We looked for the strain along [100] under uniaxial stress that brings the uniaxial stress of Al4CuPtIr2 (Pm) to 2.08 GPa, with a tolerance of 0.30 GPa, using PBE in VASP 6.6.1. The runs were limited to -2, -1, +1 and +2 %, so no other settings were available to us.

At −2 %, the result is −3.79 GPa. Since more stretching needs more tensile stress and our value was too low, it made sense to try +1 % next. That run gave 1.36 GPa. We moved in the right direction, just not far enough. Going on to +2 % gives 2.17 GPa. We stopped here, since this result is within the tolerance. In total the search took three runs. To hit 2.08 GPa exactly, interpolation between the runs suggests a setting of about +1.89 %.